A wanted electron affinity among films that contain chlorine: work so far

Among 10 films that contain chlorine, I am looking for one with an electron affinity of 4.280 eV, within 0.100 eV. I calculate the electron affinity one candidate at a time with HSE06@PBE in GPAW. Before these calculations, the structures had been relaxed with r2SCAN. I start from earlier calculations, which give the band gap for every candidate:

| candidate | crystal structure | film | band gap (eV) |
|---|---|---|---|
| PbCl2(010) | Pnma | 6.7 Å | 3.73 |
| YTeCl(11-20) | P6_3mc | 4.2 Å | 2.93 |
| CsClO3(11-20) | R3m | 9.5 Å | 6.60 |
| Cs2NaInCl6(110) | Fm-3m | 11.1 Å | 4.34 |
| KClO3(010) | P2_1/m | 14.0 Å | 6.85 |
| CdHClO(11-20) | P6_3mc | 9.1 Å | 4.40 |
| CaCl2(111) | fluorite | 7.6 Å | 6.47 |
| Mg2PCl(11-20) | P-6m2 | 6.7 Å | 2.40 |
| KCl(110) | rock salt | 8.8 Å | 5.62 |
| Li2HCl(11-20) | R-3m | 11.6 Å | 4.61 |

Earlier results for films that contain chlorine show that those with a larger band gap mostly have a smaller electron affinity, and I used this to guide my choice.

1. Starting with CdHClO(11-20), I get 3.748 eV for the electron affinity.
2. Since the result is too low, I moved to PbCl2(010), whose band gap is smaller at 3.73 eV. The result is 4.239 eV.

I therefore ended the search here, since this is the crystal I set out to find.